The biaxial strain in the (001) plane required for a given in-plane stress of BaSr2Ti3O9 (P4/mmm)

This entry determines the biaxial strain in the (001) plane at which BaSr2Ti3O9 (P4/mmm) attains an in-plane stress of 4.636 GPa, within a tolerance of 0.500 GPa. The calculations use PBEsol and were run in Quantum ESPRESSO. Only the settings -1.6, -0.8, +0.8 and +1.6 % are accessible to calculation.

The initial run is made at +0.8 %. It gives 2.922 GPa.
The next run uses +1.6 % and gives 5.612 GPa. This setting was chosen because the value so far was too low, and more stretching needs more tensile stress.
Between the adjacent settings +0.8 % and +1.6 % the result passes the target of 4.636 GPa, yet neither falls within the tolerance. Interpolating linearly gives about +1.31 % as the point where the target would be reached. Of the two, +1.6 % comes closest, at 5.612 GPa.